### Matching a target shear modulus across crystals of space group Fmmm

We search 8 crystals of space group Fmmm for a shear modulus of 75 GPa within 5 GPa, calculating each candidate separately with PET-OMAD-S in UPET. From earlier calculations, the volume per atom of every candidate is known:

| candidate | volume per atom (Å³) |
|---|---|
| VW2Si6 | 13.12 |
| Pt2TeS | 22.13 |
| VW2 | 14.86 |
| ZrNb2 | 18.87 |
| CaPd2P2 | 16.28 |
| NbW2Si6 | 13.70 |
| SrGa4 | 20.55 |
| TaW2Si6 | 13.70 |

For crystals of space group Fmmm, earlier results link a larger volume per atom to a lower shear modulus in most cases, and the choice of the next candidate follows this trend.

The search begins with NbW2Si6, which gives 148 GPa.

Since the value is too high, we move to a larger volume per atom and calculate ZrNb2 (18.87 Å³), which yields 20 GPa.

A straight line through the last two results puts the target at a volume per atom of about 16.65 Å³. Among the remaining candidates, CaPd2P2 comes nearest (16.28 Å³), and it gives 52 GPa.

The last two results, joined by a straight line, point to a volume per atom of about 14.42 Å³. Of the candidates left, VW2 lies closest with 14.86 Å³. It gives 96 GPa.

The results so far and the search rule suggest that the wanted crystal should have a volume per atom between 14.86 Å³ and 16.28 Å³. No untried candidate falls in this range, so the search stops here. Across four runs, the closest value is 96 GPa, for VW2.